The aim is to find the biaxial strain in the (0001) plane at which GaInSb2 (P3m1) has a density of 5.804 g/cm³, within 0.020 g/cm³. The runs use PBEsol in VASP. The possible settings are -2, -1, 0, +1 and +2 %. Values between them were not calculated.

The search starts at 0 %. This gives 5.628 g/cm³. So far the value was too low. The search moved to -2 % because stretching a crystal usually lowers its density. This run gave 5.800 g/cm³. With 5.800 g/cm³ at -2 %, the target is met. The search used two runs.